Using GPAW at the PBEsol level, I search for the thickness of a film with (10-11) faces that brings the mean nearest-neighbour distance of Y2C (R-3m) to 2.370 Å, with a tolerance of 0.003 Å. Only the settings 6.1, 9.1, 12.2 and 15.2 Å could be computed, so the answer has to be chosen from among them.

My first run, at 15.2 Å, gives 2.391 Å. I began at an extreme of the setting range and obtained a value above the target. That left settings on one side only, and I continued with 9.1 Å, which yielded 2.370 Å. The result agrees with 2.370 Å within the tolerance, which concluded the search. In total I made two runs.